# Density of crystals of space group R-3m: search for a target value

This search looked among 12 crystals of space group R-3m for one with a density of 4.4 g/cm³, within 0.2 g/cm³, calculating one candidate after another with PBE in GPAW 26.7.0.

The mean atomic mass of each candidate was already known and is listed below.

| candidate | mean atomic mass (u) |
|---|---|
| GaAs | 72.3 |
| GaFe2Ag4Si | 80.1 |
| Na3Au3Sb2 | 112.9 |
| Cs4NbGaBr12 | 91.8 |
| KCrSe2 | 62.3 |
| SiC | 20.0 |
| Rb2K2PCl | 52.6 |
| Ca4Ag2PbBi | 99.0 |
| YSi2 | 48.4 |
| Ag2IF | 90.4 |
| Si2Ge3SnN8 | 36.1 |
| Ba2N | 96.2 |

For crystals of space group R-3m, a higher mean atomic mass had mostly gone with a higher density in earlier results, and this was used to decide which candidate to try.

The first candidate was GaAs, with a density of 4.9 g/cm³.

This was too high, so a crystal with a lower mean atomic mass came next: KCrSe2, whose mean atomic mass was 62.3 u. It gave 4.3 g/cm³.

The crystal sought had been found, after two runs.